Searching crystals that contain nitrogen for a chosen effective hole mass

Which of 9 crystals that contain nitrogen has an effective hole mass of 0.427 mₑ, within 0.040 mₑ? We calculate the effective hole mass for one candidate at a time, with RPBE in GPAW. We did not relax the structures again. They had been relaxed with PBE before. The table shows the band gap for each candidate. These values come from earlier calculations.

```
candidate           band gap (eV)
YScAlInN4 (Cm)              1.524
YAl2GaN4 (Cmmm)             1.933
Sc3Al3Ga2N8 (P3m1)          2.672
Al3Ga5N8 (Cm)               2.659
Ga3In4BN8 (Pm)              0.360
Si3N4 (P31c)                4.742
HfSiGe2N4O2 (P1)            2.956
ScAlGaInN4 (Cm)             1.889
Y3Sc2InN6 (P3m1)            0.598
```

The band gap helps us here. In earlier results for crystals that contain nitrogen, crystals with a larger band gap mostly also had a larger effective hole mass.

1. We begin with HfSiGe2N4O2 and obtain 3.828 mₑ.
2. This lies above the target. So we move to a smaller band gap. Ga3In4BN8 has 0.360 eV and gives 0.164 mₑ.
3. A linear estimate through the two most recent results gives a band gap of about 0.546 eV. Of the candidates still available, Y3Sc2InN6 lies nearest at 0.598 eV, and its result is 0.445 mₑ.

This is the crystal we want. It took three runs to find it.